**Finding the pressure that gives Zn4TeS3 (Cm) a target minimum direct gap**

Target: a minimum direct gap of 1.790 eV for Zn4TeS3 (Cm), within 0.020 eV. The pressure is varied. Runs use GLLB-SC in GPAW 26.7.0. The calculations use structures relaxed beforehand with PBE. Runs are available only at 0, 2, 4, 6 and 8 GPa.

First run: 8 GPa, giving 1.926 eV. Since the first value was too high and came from an end setting, the search can only move one way. It moves to 4 GPa, which gives 1.779 eV. This is within the tolerance. The search ends. Exactly 1.790 eV would lie at about 4.30 GPa, interpolated between runs.